Finding the biaxial strain in the (110) plane that gives NaI (rock salt) the wanted band gap

At what biaxial strain in the (110) plane does the band gap of NaI (rock salt) come to 3.51 eV (within 0.01 eV)? To find out, we ran PBEsol calculations in VASP 6.6.1. The available settings are 0, +0.8, +1.6 and +2.4 %, and no others can be run.

The first result, at +2.4 %, is 3.43 eV. The first run already used the setting at one end of the range, and the result came out too low. That leaves only the settings on one side, so the next run uses +0.8 %, which gives 3.55 eV. A linear estimate from the last two runs gives about +1.33 %. The nearest setting we can use is +1.6 %, and it gives 3.49 eV. This search finishes without a setting inside the tolerance. The closest result is 3.49 eV, from +1.6 %. The target of 3.51 eV falls between the results of the neighbouring settings +0.8 % and +1.6 %, and a straight-line estimate places it near +1.33 %.